V2Zn2O7 (C2/m): finding the biaxial strain in the (001) plane that gives a chosen density

The task is to find the biaxial strain in the (001) plane that gives V2Zn2O7 (C2/m) a density of 4.356 g/cm³, to within 0.010 g/cm³. The density is calculated with HSE06 in VASP. Only the settings -4.5, -3, -1.5 and 0 % can be computed.

We begin at 0 %. The result is 4.141 g/cm³. At this stage the value is too low. Because stretching a crystal usually lowers its density, the search moves to −3 %. The result is 4.284 g/cm³. By a linear estimate, the target lies at about −4.5 %. The closest setting we can use is −4.5 %, which gives 4.363 g/cm³. The result falls within the tolerance around the target. The search is complete after three runs.